Finding the pressure that gives Se (R-3m) a set volume per atom

The pressure is sought at which the volume per atom of Se (R-3m) comes to 23.314 Å³ (tolerance 0.200 Å³). Method: r2SCAN+D3(BJ) in GPAW 26.7.0. The calculations can be run at 0, 2, 4 and 8 GPa and at no other setting.

Start at 0 GPa, which gives 25.838 Å³. So far the value is too high, and pressure lowers the volume per atom. This points to 2 GPa, giving 24.259 Å³. Drawing a straight line through the last two results gives roughly 3.2 GPa. The closest setting, 4 GPa, yields 23.190 Å³. This matches 23.314 Å³ within the tolerance. The search ends after three runs.